**Crystals of space group I4/mmm that contain platinum screened by density**

We look for a density of 12.2 g/cm³, within 0.2 g/cm³, among 9 crystals of space group I4/mmm that contain platinum. The density is calculated with PBEsol in the unnamed code, one candidate at a time.

The table below gives the known mean atomic mass of each candidate.

| candidate | mean atomic mass (u) |
|---|---|
| Fe4Pt | 84 |
| Cr2Pd5Pt | 104 |
| Pt2Sn | 170 |
| ZrCo2Pt2 | 120 |
| NiPt2 | 150 |
| Pt2Ge | 154 |
| ZrPt8 | 184 |
| Pt2Mo | 162 |
| Pt2Si | 139 |

Earlier results for crystals of space group I4/mmm that contain platinum show that those with a higher mean atomic mass mostly have a higher density. We use this to guide the choice.

The first candidate is Pt2Ge. Its density comes out as 15.6 g/cm³. Too high. The next candidate should have a lower mean atomic mass. We choose ZrCo2Pt2, whose mean atomic mass is 120 u, and get 13.0 g/cm³. The linear estimate from the last two results is a mean atomic mass of about 110 u. Cr2Pd5Pt, at 104 u, is the nearest one left. Its result is 12.2 g/cm³. So the search ends here, after three runs. This is the crystal we wanted.